Finding the biaxial strain in the (001) plane that gives ZrHfNb2O8 (Pmm2) the wanted volume per atom

Goal: find the biaxial strain in the (001) plane at which the volume per atom of ZrHfNb2O8 (Pmm2) is 11.27 Å³, give or take 0.02 Å³. The calculations are done with PW91 in SIESTA. Runs can only be done at the following settings: -1, -0.5, 0, +0.5 and +1 %.

Our first run is at 0 %, with a result of 11.10 Å³. The value so far is too low. Since stretching a crystal usually gives it more volume, the next setting to try is +1 %, and it gives 11.26 Å³. With that, the result is inside the tolerance and no further runs are needed.